Goal: find, among 10 crystals that contain phosphorus, a crystal whose band gap is within 0.1 eV of 0.8 eV. The band gap of each candidate is calculated separately with PBE in SIESTA. Known values of mean atomic mass for all candidates:

| candidate | structure | mean atomic mass (u) |
|---|---|---|
| Al5As2P3 | R3m | 37.77 |
| AgP3 | Cu3Au type | 50.20 |
| Al3P3N8 | P-6 | 20.42 |
| Cu3BiP | Pmm2 | 86.12 |
| RbCaInP2 | P-4m2 | 60.46 |
| TaNbP2 | Imm2 | 83.95 |
| Cu3AsP2Cl2 | Fmm2 | 49.80 |
| Ga2InAs2P | P3m1 | 72.51 |
| B3P2N | Cmc2_1 | 18.06 |
| Ba3P4 | Fdd2 | 76.56 |

Among crystals that contain phosphorus, a higher mean atomic mass has mostly gone with a smaller band gap in earlier results, and the search uses this as a guide. For Al5As2P3, the first candidate, the band gap comes out at 1.4 eV. To bring the value down, RbCaInP2 is chosen for its higher mean atomic mass of 60.46 u. It yields 0.8 eV. This crystal fits the requirement within the tolerance, which completes the search after two runs.